# ScAlN2 (P4/mmm): setting the mean nearest-neighbour distance by biaxial strain in the (100) plane

Calculations with PBE, run in Quantum ESPRESSO 7.5, are used to find the biaxial strain in the (100) plane at which ScAlN2 (P4/mmm) has a mean nearest-neighbour distance of 2.1742 Å to within 0.0020 Å. The choice of setting is confined to -1.5, 0, +1.5 and +3 %.

First run: 2.1862 Å at +3 %.

Current value: too high. As stretching a crystal usually moves its atoms apart, the search turns to +1.5 %, which returns 2.1747 Å. That meets the target of 2.1742 Å within the tolerance, and the search stops after two runs.